We want a mean nearest-neighbour distance of 1.992 Å for GaInN2 (R3m), within 0.001 Å. The setting to change is the strain along [0001] under uniaxial stress. All runs are PBEsol calculations in VASP. We can only run the calculation at 0, +1.2, +2.4 and +3.6 %. No other settings are available.

We start at +3.6 %. The result is 2.013 Å. From physics we know that stretching a crystal usually moves its atoms apart. The current value is too high, so we move to +2.4 %. The result is 2.005 Å. By a straight line through the last two runs, the target lies near +0.5 %. The nearest setting is 0 %. It yields 1.992 Å. It is within the tolerance. So three runs were enough to reach the target.